Biaxial strain in the (001) plane as a handle on the volume per atom of HfSi (Pnma)

The task is to find the biaxial strain in the (001) plane that brings the volume per atom of HfSi (Pnma) to 17.124 Å³, within 0.040 Å³, using PBE in VASP 6.6.1. Our options for the calculation are -3, -2, -1 and 0 %. Any answer has to be one of these.

First we try −2 %, which gives 16.649 Å³. With the value too low, and given that stretching a crystal usually gives it more volume, the next setting to try is −1 %. It gives 16.897 Å³.

Put a straight line through the last two results and it crosses the target around −0.1 %. The closest setting on offer is 0 %, which gives 17.147 Å³. So we are within the tolerance of the target and can stop here.